At which number of layers does the minimum direct gap of Zn2PI (R3m) come to 1.612 eV, within 0.010 eV? Calculations with r2SCAN+D3(BJ), run in VASP 6.6.1, are used to settle this. A prior relaxation with PBE+D3(BJ) provided the crystal structures on which these calculations are based. Runs are possible only at the following settings: 1, 2, 3 and 4 layers.

A first calculation at 4 layers yields 1.333 eV. With the starting setting at the edge of what is available and its result below the target, the search can only proceed in one direction. It moves to 3 layers, where the calculation returns 1.380 eV. The value approached the target but did not reach it, so the next run is made further along, at 2 layers, giving 1.454 eV. The last step moved the value in the right direction but not far enough, so the next run goes further, to 1 layer, and gives 1.617 eV. After four runs, the setting 1 layer gives 1.617 eV, close enough to 1.612 eV to end the search.